Among 14 crystals of three elements, one with a refractive index of 2.05, within 0.05, is sought. The refractive index is obtained with r2SCAN+D3(BJ)-ATM in the unnamed plane-wave code, one candidate per run. All structures had previously been relaxed with r2SCAN. The band gap of each candidate is known from earlier calculations and is listed below.

```
candidate,structure,band gap (eV)
ScCuS2,I-42d,1.3
Na2SO4,Fddd,5.9
HfSn3O8,P2,3.0
Sr3Ta2O8,R-3m,4.9
MgZnO2,Pmc2_1,2.7
Si5GeN8,I-4,4.3
ZrTi3O8,Pm,3.4
Hf3SnO8,P2,4.4
SiGeO4,C222_1,5.2
AgGaS2,R-3m,1.2
Ba3As2O8,R-3m,5.2
HfSn3O8,C222,3.2
HfSi3O8,C222,5.4
InAgS2,R-3m,1.4
```

The candidates are crystals of three elements. For such crystals of three elements, earlier results link a larger band gap with a lower refractive index in most cases. The choice relies on this link.

Si5GeN8 is calculated first and gives 2.13.

Above target. Next is Hf3SnO8, chosen for its larger band gap (4.4 eV), with the result 2.08.

With this result the target of 2.05 is met, and the search stops after two runs.